Crystals of three elements: screening for a target shear modulus

Among 14 crystals of three elements, a crystal with a shear modulus of 31.86 GPa is sought, within a tolerance of 5.00 GPa. Each candidate is calculated in turn, with PET-MAD-S 1.6+D3(BJ) in UPET. The volume per atom of each candidate is known from earlier calculations and is listed below.

| candidate | structure | volume per atom (Å³) |
|---|---|---|
| MoTeSe | Pmn2_1 | 24.0 |
| InAlSb2 | P-4m2 | 31.6 |
| TiPtS4 | P2/m | 19.0 |
| ZnCd2Te3 | Cm | 32.2 |
| Si2SnN4 | Imma | 9.8 |
| InB7N8 | Cm | 11.6 |
| In2SeS | Pmn2_1 | 25.2 |
| Al2SbAs | P-4m2 | 25.7 |
| MoPBr | P6_3mc | 19.4 |
| Al5GaN6 | P31m | 10.5 |
| TaNb3P4 | C2 | 15.6 |
| ZrHfBr8 | P2 | 32.1 |
| LiBiCl4 | C2/m | 25.5 |
| KHgSb | P6_3/mmc | 33.0 |

Earlier results for crystals of three elements show that those with a larger volume per atom mostly have a lower shear modulus. This trend guides the choice of candidates here.

For InB7N8, the first candidate, the calculation gave 54.61 GPa. The value lies above the target. The next calculation was for TaNb3P4, which has a larger volume per atom (15.6 Å³), and the result was 101.12 GPa. Against expectation, TaNb3P4 gave a result further from the target. The volume per atom does not account for everything, and the search goes on. As the value is too high, the search moved to a larger volume per atom, choosing Al2SbAs (25.7 Å³). The calculation gave 33.44 GPa. This identifies the crystal in question, and no further candidates were examined.